Among films that contain yttrium, one with the right density of states near the Fermi level

The goal is a crystal with a density of states near the Fermi level of 1.742 states/eV per atom, within 0.040 states/eV per atom, from a pool of 12 films that contain yttrium. Calculations with PBEsol, run in GPAW, check the candidates one by one. Earlier calculations supply one number per candidate, the mean nearest-neighbour distance:

| candidate | crystal structure | film | mean nearest-neighbour distance (Å) |
|---|---|---|---|
| YCo2Ge2(100) | I4/mmm | 3.9 Å | 2.393 |
| YTi2S4I(101) | P4/mmm | 4.1 Å | 2.396 |
| YAlSi(110) | Cmcm | 7.4 Å | 2.677 |
| YMnSi(100) | P4/nmm | 7.7 Å | 2.484 |
| Y2Sc3B5C5(11-20) | – | 7 Å, Y at the surface | 1.887 |
| YTiGe(100) | P4/nmm | 10.0 Å | 2.750 |
| YSc2Cu3(110) | – | 7 Å, Sc at the surface | 2.774 |
| Y2C(10-11) | R-3m | 15.2 Å | 2.391 |
| YB2C2(101) | P4/mbm | 7.3 Å | 1.693 |
| YAl(110) | CsCl type | 10.1 Å | 3.065 |
| NaYBi(100) | I4/mmm | 9.6 Å | 3.132 |
| CsY(10-10) | – | 8 Å, Cs at the surface | 3.488 |

The search is guided by earlier results for films that contain yttrium, in which a larger mean nearest-neighbour distance usually came with a higher density of states near the Fermi level.

We begin with YAlSi(110). Its density of states near the Fermi level comes out as 0.577 states/eV per atom.

The result lies below the target. We move to a crystal with a larger mean nearest-neighbour distance, CsY(10-10) (3.488 Å), and get 1.761 states/eV per atom.

That matches the target of 1.742 states/eV per atom within the tolerance, so the search ends with this crystal.